My target is a lattice parameter a of 3.859 Å for CuBiSeO (P4/nmm), with a tolerance of 0.004 Å. I vary the pressure and calculate each setting with PET-OMat-S in UPET 0.3.1. I can only run calculations at the following settings: 0, 2.5, 5, 7.5 and 10 GPa.

My first calculation was at 2.5 GPa. The result is 3.916 Å. The value so far was too high. Since pressure usually shortens the lattice parameters, I moved to 7.5 GPa, on the side this points to, and obtained 3.874 Å. From a straight line through the two most recent points, the target should be near 9.3 GPa. Running at 10 GPa, the closest available setting, gives 3.858 Å. With that, the target of 3.859 Å is met within the tolerance, after three runs in total.